A screen of barium-doped crystals for a chosen change in volume per atom

Target: a change in volume per atom of 3.0 %, within 0.2 %, from a pool of 16 barium-doped crystals. Each run covers one candidate, using MACE-MPA-0 in MACE.

Earlier calculations give the distance to the site's neighbours of each candidate, listed below.

```json
[
  {"candidate": "KAuC2N2", "crystal structure": "R-3", "defect": "Ba-doped, cell of 36 atoms", "mean distance to neighbours (Å)": 2.825},
  {"candidate": "TiSnPb2O6", "crystal structure": "P4mm", "defect": "Ba-doped, cell of 40 atoms", "mean distance to neighbours (Å)": 2.805},
  {"candidate": "K3LiGe4", "crystal structure": "Pnma", "defect": "Ba-doped, cell of 32 atoms", "mean distance to neighbours (Å)": 3.868},
  {"candidate": "LaNdH6", "crystal structure": "R-3m", "defect": "Ba-doped, cell of 32 atoms", "mean distance to neighbours (Å)": 2.557},
  {"candidate": "KNbO3", "crystal structure": "P4mm", "defect": "Ba-doped, cell of 40 atoms", "mean distance to neighbours (Å)": 2.877},
  {"candidate": "SrTl", "crystal structure": "P4/mmm", "defect": "Ba-doped, +2.4% biaxial strain in the (001) plane, cell of 32 atoms", "mean distance to neighbours (Å)": 3.859},
  {"candidate": "CsPb2Br5", "crystal structure": "I4/mcm", "defect": "Ba-doped, cell of 32 atoms", "mean distance to neighbours (Å)": 3.574},
  {"candidate": "Sr3CaSe4", "crystal structure": "Pm-3m", "defect": "Ba-doped, cell of 32 atoms", "mean distance to neighbours (Å)": 3.201},
  {"candidate": "SrCu2O2", "crystal structure": "I4_1/amd", "defect": "Ba-doped, cell of 30 atoms", "mean distance to neighbours (Å)": 2.807},
  {"candidate": "ScN", "crystal structure": "rock salt", "defect": "Ba-doped, cell of 32 atoms", "mean distance to neighbours (Å)": 2.503},
  {"candidate": "LaYScAlO6", "crystal structure": "R3", "defect": "Ba-doped, cell of 40 atoms", "mean distance to neighbours (Å)": 2.559},
  {"candidate": "SrIn2P2", "crystal structure": "P6_3/mmc", "defect": "Ba-doped, cell of 30 atoms", "mean distance to neighbours (Å)": 3.149},
  {"candidate": "La2O3", "crystal structure": "P-3m1", "defect": "Ba-doped, cell of 30 atoms", "mean distance to neighbours (Å)": 2.760},
  {"candidate": "LaPd2Ge2", "crystal structure": "I4/mmm", "defect": "Ba-doped, cell of 25 atoms", "mean distance to neighbours (Å)": 3.419},
  {"candidate": "KLaTi2O6", "crystal structure": "Pmm2", "defect": "Ba-doped, cell of 40 atoms", "mean distance to neighbours (Å)": 2.852},
  {"candidate": "Y3ScO6", "crystal structure": "R3", "defect": "Ba-doped, cell of 30 atoms", "mean distance to neighbours (Å)": 2.705}
]
```

The choice is guided by earlier results for barium-doped crystals: where the distance to the site's neighbours is larger, the change in volume per atom is mostly smaller.

First up is Ba-doped KLaTi2O6: 0.5 %.

With the result too low, we turn to Ba-doped ScN, which has a smaller distance to the site's neighbours (2.503 Å). Result: 6.2 %.

A straight line through the last two results puts the target at a distance to the site's neighbours of about 2.699 Å. Of the candidates left, Ba-doped Y3ScO6 comes nearest with 2.705 Å, and it gives 2.9 %.

Ba-doped Y3ScO6 meets the target with 2.9 %, after three runs.